At which share of O replaced by S does the mean nearest-neighbour distance of Y2O3 (Pbcn) come to 2.303 Å, within 0.020 Å? Calculations with MACE-MPA-0 in MACE answer this. No values are stored for settings other than 0, 16.7, 50, 83.3 and 100 %.

The search opens with a run at 100 %, which gives 2.712 Å. Starting from an end of the range produced a value that was too high, so all remaining candidates lie on one side. Next in line is 83.3 %, with a result of 2.515 Å. Drawing a straight line through the last two results puts the target near 65 %. The closest setting on offer, 50 %, gives 2.317 Å. That result is close enough to 2.303 Å, and the search stops after three runs.